### Biaxial strain in the (001) plane and the minimum direct gap of AlGa2P3 (I-4m2): locating a target value

Exercise: at which biaxial strain in the (001) plane does the minimum direct gap of AlGa2P3 (I-4m2) reach 2.626 eV, within 0.007 eV? We answer this with calculations using HSE06@PBE in GPAW 26.7.0. The crystal structures were relaxed beforehand with PBE. The allowed settings are -2.4, -1.6, -0.8 and 0 %. We cannot run a calculation at any other setting.

At −2.4 %, the first calculation gives 2.668 eV. The first run used a setting at one end of the range, and its value is too high. Only settings on one side remain. The next run uses −0.8 %. It gives 2.589 eV.

A straight line through the last two runs reaches the target at about −1.55 %. The nearest setting available is −1.6 %. It gives 2.631 eV. This is within the tolerance, so the search ends.